**Finding the biaxial strain in the (001) plane that gives Mg2TeSe (I-42d) the wanted strain normal to the plane**

Which biaxial strain in the (001) plane gives Mg2TeSe (I-42d) a strain normal to the plane of 3.23 %, within 0.30 %? Calculations with vdW-DF-cx in SIESTA settle this. Only -2.4, -1.2, +1.2 and +2.4 % are available as settings for the runs.

Our first run uses −1.2 % and returns 1.56 %. The current value is too low. Physics tells us that a crystal that is stretched in a plane usually gets thinner across it. On that basis we pick −2.4 % next and get 3.13 %. This lies within the tolerance, so the search stops here after two runs.